# Screening films with (100) faces for minimum direct gap

The aim is a crystal among 13 films with (100) faces whose minimum direct gap is 1.98 eV, within 0.07 eV. The minimum direct gap is obtained with HSE06 in the unnamed plane-wave code for one candidate after another. The following values of mean nearest-neighbour distance come from earlier calculations on the candidates.

| candidate | crystal structure | film | mean nearest-neighbour distance (Å) |
|---|---|---|---|
| Ba2SrS3(100) | Immm | 11.0 Å | 3.007 |
| Pb3O4(100) | Pbam | 17.0 Å | 2.200 |
| BaAgSeF(100) | P4/nmm | 8.6 Å | 2.590 |
| Cd2SiSnP4(100) | I-4 | 5.8 Å | 2.361 |
| AlAgHg2S4(100) | I-42m | 11.5 Å | 2.330 |
| Sr2MgSb2(100) | Cmc2_1 | 9.5 Å | 2.984 |
| Ag2SiSe3(100) | Cmc2_1 | 18.0 Å | 2.378 |
| Cu2SiS3(100) | Cmc2_1 | 5.4 Å | 2.159 |
| ZnAlNO(100) | Pca2_1 | 5.5 Å | 1.783 |
| Sn2Te5(100) | C2/m | 5.8 Å | 2.820 |
| SrS3(100) | Aea2 | 6.7 Å | 2.288 |
| BeAg2SnS4(100) | I-4 | 14.1 Å | 2.227 |
| ScZrTaO6(100) | P4_2nm | 4.8 Å | 1.909 |

Earlier results for films with (100) faces show that those with a larger mean nearest-neighbour distance mostly have a smaller minimum direct gap. This trend guided the choice of candidates.

For SrS3(100), the first candidate, the minimum direct gap comes out as 2.25 eV.

With the value too high, the next candidate is Ag2SiSe3(100), with a larger mean nearest-neighbour distance (2.378 Å). It yields 2.01 eV.

This is the crystal that was looked for, and the search ends.